Task: find the biaxial strain in the (0001) plane at which the volume per atom of TaNbC2 (P-6m2) reaches 13.67 Å³, within 0.03 Å³. Calculations with SevenNet-l3i5 in SevenNet answer this. At -0.8, 0, +0.8 and +1.6 % a run is possible, and at no other setting.

Starting at 0 % yields 13.32 Å³.
Because stretching a crystal usually gives it more volume, a value that is too low calls for a move toward +1.6 %. There the result is 13.67 Å³.
This lies within the tolerance. Done in two runs.